# Tuning the density of Ti2NbMo3N6 (P3m1) by pressure

At which pressure does the density of Ti2NbMo3N6 (P3m1) reach 7.610 g/cm³, within 0.010 g/cm³? MACE-MPA-0 calculations in MACE 0.3.16 answer this. Calculations are available only at 0, 2.5, 5 and 7.5 GPa.

At 2.5 GPa, the starting point, the result is 7.653 g/cm³. The last result is too high. As pressure raises the density, the next candidate is 0 GPa, whose run gives 7.587 g/cm³. No available setting meets the target. The neighbouring settings 0 GPa and 2.5 GPa bracket 7.610 g/cm³, yet both results fall outside the tolerance. Setting 0 GPa comes closest with 7.587 g/cm³, and linear interpolation places the target near 0.9 GPa.